# Finding the biaxial strain in the (0001) plane at which Ga4SeS3 (P3m1) reaches a target band gap

At which biaxial strain in the (0001) plane does the band gap of Ga4SeS3 (P3m1) reach 1.42 eV, within 0.03 eV? This section answers the question with PBE+D3(BJ) calculations in VASP. Calculations are available only at -0.75, 0, +0.75 and +1.5 %.

The search starts at +0.75 %, where the result is 1.15 eV. Since the result is too low and its dependence on the setting is not yet known, a second run follows at 0 %. It yields 1.32 eV. A straight line through the previous two results crosses the target at about -0.44 %. Taking the nearest available setting, -0.75 %, yields 1.49 eV. No available setting meets the tolerance. The results for -0.75 % and 0 %, which are neighbours, bracket the target of 1.42 eV without reaching it. Of the two, -0.75 % comes closest at 1.49 eV. Linear interpolation places the target at about -0.44 %.